## The biaxial strain in the (001) plane that brings MgTe (rock salt) to the wanted band gap

The task is to find the biaxial strain in the (001) plane at which MgTe (rock salt) has a band gap of 0.373 eV, within 0.006 eV. I use PBEsol calculations in Quantum ESPRESSO for it. Keep in mind that the setup allows 0, +0.5, +1 and +1.5 % and nothing else.

The first result, at +0.5 %, is 0.334 eV. Too low so far, and one point does not show which way to move. A second run at +1.5 % gives 0.254 eV. The linear estimate from the last two runs puts the target at about +0.01 %. At 0 %, the closest setting I can use, the value is 0.376 eV. That result is close enough to 0.373 eV, and the search ends after three runs.